## Finding the right pressure for a chosen band gap in Ba2CdWO6 (Fm-3m)

The goal is a band gap of 4.83 eV for Ba2CdWO6 (Fm-3m), give or take 0.01 eV. The question is what pressure gets there. We use HSE06@PBE calculations in GPAW to find out. The atom positions and cell shapes come from an earlier relaxation with PBEsol. Runs were possible at a fixed set of settings only. These were 0, 3, 6 and 12 GPa.

At 3 GPa, the calculation gives 4.80 eV. This falls short of the target. A single run cannot show the trend, so we test 6 GPa. It gives 4.76 eV. A linear estimate puts the target at roughly 0.7 GPa. We try 0 GPa, the nearest setting, and get 4.83 eV. The target is reached at 0 GPa, where the result is 4.83 eV.